The goal is to find the pressure that gives CaMg2HgO4 (R3m) a minimum direct gap of 1.836 eV, within 0.020 eV. Calculations with vdW-DF in SIESTA are used for this. The structures used here come from an earlier relaxation with PBE+D3(BJ). The calculations can only be done at 0, 5, 10, 15 and 20 GPa.

The first calculation is at 0 GPa. The result is 1.626 eV.
The first result, taken at the outermost setting, was under the target. The search can only move one way from there, so 5 GPa followed, giving 1.735 eV.
A linear estimate from the last two runs puts the target near 9.6 GPa. The closest setting I can use is 10 GPa. The result there is 1.831 eV.
This value is close enough to 1.836 eV. No further runs are needed.